The task is to bring the ionisation energy of NaCl (rock salt) to 6.354 eV, within 0.010 eV, by changing the thickness of a film with (110) faces. Each run is a PBE calculation in GPAW. We can only run the calculation at 4, 8.1, 12.1 and 16.1 Å. No other settings are available.

The first run, at 4 Å, gives 6.553 eV.

The first run used the setting at one end of the range, and its result was too high. Only settings on one side remain. The next run uses 12.1 Å and gives 6.295 eV.

The target lies between the results at 4 Å and 12.1 Å. So we try 8.1 Å, which lies between them. It gives 6.358 eV.

This is close enough to 6.354 eV. The search ends after three runs.

All runs described above are listed here in order.

\begin{tabular}{lr}
\hline
thickness (Å) & ionisation energy (eV) \\
\hline
4 & 6.553 \\
12.1 & 6.295 \\
8.1 & 6.358 \\
\hline
\end{tabular}